This search asks which biaxial strain in the (100) plane gives Al2CoRu (P2_1) a density of 6.86 g/cm³, to within 0.02 g/cm³. Each step is a PET-OMAD-S calculation in UPET 0.3.1. Each candidate setting must come from this list: -1.5, 0, +1.5 and +3 %.

At −1.5 %, the calculation returns 7.09 g/cm³. The value so far is too high. Since stretching a crystal usually lowers its density, the next run moves to +1.5 %, which gives 6.85 g/cm³. That is within the tolerance, so the search stops here.